Worked example: a target band gap among crystals that contain chlorine

Exercise: which of 15 crystals that contain chlorine has a band gap of 2.476 eV, within 0.200 eV? The band gap is calculated with PBE in GPAW, one candidate at a time.

Below, formation energy for each candidate, taken from earlier calculations.

```
candidate              formation energy (eV/atom)
Na2NiCl4 (Pbam)                             -1.31
CsCuCl3 (P6_3/mmc)                          -1.15
GaCdS2Cl (P2/m)                             -0.55
La2SbClF2 (P4mm)                            -2.67
CsRbMg2Cl6 (P-6m2)                          -2.00
NaSnBr2Cl (P4/mmm)                          -1.08
Ag3BrCl2 (P-6m2)                            -0.40
Cs2PtI3Cl3 (R3m)                            -1.13
CdHgSb2S4Cl2 (Pmn2_1)                       -0.49
RbLaCl4 (R-3m)                              -2.32
SrMgCl4 (R-3m)                              -2.04
Zn2PCl (P-4m2)                              -0.19
Cs2PdCl4 (P4/mmm)                           -1.46
Na2Li4MnCl8 (I4/mmm)                        -1.68
K2ClF (Pma2)                                -2.27
```

Guide: in earlier results for crystals that contain chlorine, the band gap is mostly smaller where the formation energy is higher. Candidate 1 is Na2NiCl4, which gives 1.170 eV. Since the value is too low, SrMgCl4 follows, its formation energy being lower at -2.04 eV/atom. It yields 3.802 eV. Linear estimate from the last two results: a formation energy of about -1.67 eV/atom. The closest remaining candidate is Na2Li4MnCl8, at -1.68 eV/atom. It gives 2.384 eV. This crystal meets the tolerance and ends the search.